The aim was to find the strain along [001] under uniaxial stress at which the transverse strain of SbAs3 (Pm) reached -0.040 %, within 0.009 %. This was determined by calculations with PBEsol in VASP. No settings other than -1.6, -0.8, +0.8 and +1.6 % could be used for the runs.

Starting at -0.8 %, the calculation gave a value of 0.087 %. The current value was too high, and because a crystal that is stretched in one direction usually shrinks across it, the search turned to the side this implied. At +1.6 % the result was -0.081 %.

From a linear estimate based on the last two runs, the target was expected at about +1.01 %. The next run, at +0.8 %, gave -0.044 %. With -0.044 % at +0.8 %, the target of -0.040 % was met. In total, three runs were made.